## Band gap as a selection criterion for films that contain aluminium

Problem: from 9 films that contain aluminium, find a crystal with a band gap of 0.981 eV (tolerance 0.050 eV). The band gap is computed with PBEsol in the unnamed code for one candidate at a time.

The mean nearest-neighbour distance of each candidate is known from earlier calculations and is listed below.

```
candidate          crystal structure                     film  mean nearest-neighbour distance (Å)
AlSn2Bi3(001)                      –  10 Å, Al at the surface                                 2.92
Al2RhRu(110)                       –  10 Å, Al at the surface                                 2.55
GaAlN2(100)                    P-4m2                    4.7 Å                                 1.85
Al2CoAg(110)                  P4/mmm                    8.1 Å                                 2.49
Al2CoRu(110)                  P4/mmm                   10.3 Å                                 2.47
Al3InAs4(010)                     Cm                    4.1 Å                                 2.43
Y2AlRe2Sb(010)                  Amm2                    8.4 Å                                 2.67
Al5As2P3(010)                   Imm2                    9.8 Å                                 2.37
Al3GaIn2N6(10-10)                  –   9 Å, In at the surface                                 1.93
```

For films that contain aluminium, earlier results suggest that a larger mean nearest-neighbour distance usually comes with a smaller band gap, so the choice follows that trend.

1. First, GaAlN2(100) is calculated, with a band gap of 1.371 eV.
2. A candidate with a larger mean nearest-neighbour distance should bring the value down. The next one is Al3GaIn2N6(10-10), whose mean nearest-neighbour distance is 1.93 Å, and it gives 1.194 eV.
3. This is too high, so a crystal with a larger mean nearest-neighbour distance is taken next: Al5As2P3(010), with 2.37 Å. It gives 0.883 eV.

Taken together, the results so far and the rule that guided the search place the wanted crystal at a mean nearest-neighbour distance between 1.93 Å and 2.37 Å. None of the untried candidates falls in that range, so the search ends without a match. The closest result was that of Al5As2P3(010), at 0.883 eV.